Which of 11 gallium vacancies in crystals that contain phosphorus has a defect formation energy of 3.519 eV, within 0.100 eV? We calculate the defect formation energy for one candidate at a time, with PET-OMat-S in UPET. The table below shows the outward shift of the neighbours for each candidate, taken from earlier calculations.

```
candidate	crystal structure	defect	mean outward shift of neighbours (Å)
Ga3AsP2	Cm	Ga vacancy (site 4 of 6), cell of 35 atoms	-0.212
AlGa2As2P	I-4m2	Ga vacancy, +2% biaxial strain in the (001) plane, cell of 29 atoms	-0.081
AlGa4InP6	P3m1	Ga vacancy (site 2 of 4), cell of 35 atoms	-0.052
Al2Ga4SbP5	Cm	Ga vacancy (site 2 of 4), cell of 23 atoms	-0.103
Ga3SbAsP	P3m1	Ga vacancy (next to 3 As and 1 Sb), cell of 23 atoms	-0.268
AlGa3InP5	R3m	Ga vacancy (site 1 of 3), cell of 39 atoms	-0.090
Ga3In2As3P2	Cm	Ga vacancy (next to 2 As and 2 P), cell of 29 atoms	-0.166
AlGa3P4	Pmm2	Ga vacancy (site 2 of 2), cell of 31 atoms	-0.113
Ga6PN5	P3m1	Ga vacancy (site 6 of 6), cell of 35 atoms	0.295
Ga6Sb2As3P	P3m1	Ga vacancy (site 2 of 6), cell of 35 atoms	-0.379
Ga5InAs5P	P3m1	Ga vacancy (site 5 of 5), cell of 35 atoms	-0.585
```

Among gallium vacancies in crystals that contain phosphorus, a larger outward shift of the neighbours mostly goes with a higher defect formation energy, as earlier results show. This guides our next pick.

The search begins with the Ga vacancy in AlGa3InP5, at a defect formation energy of 4.027 eV. We need a lower value, so we move to a smaller outward shift of the neighbours. The Ga vacancy in Ga3AsP2 has −0.212 Å and gives 3.497 eV. So this crystal is the one we want. The search ends.